At which biaxial strain in the (001) plane does SrO2 (Cmcm) have a volume per atom of 17.795 Å³? A deviation of up to 0.040 Å³ is accepted. The search uses PBEsol calculations run in CP2K. Calculations can be performed at -1, 0, +1 and +2 % and at no other setting.

Run 1: +2 %. Result: 18.090 Å³.

Status: the value is too high. Known relation: stretching a crystal usually gives it more volume. Next setting: 0 %. Result: 17.509 Å³.

By a straight line through the last two points, the target lies near +1.0 %. +1 % is the nearest setting available. It yields 17.802 Å³.

This value is within the tolerance around the target of 17.795 Å³. The search is complete after three runs.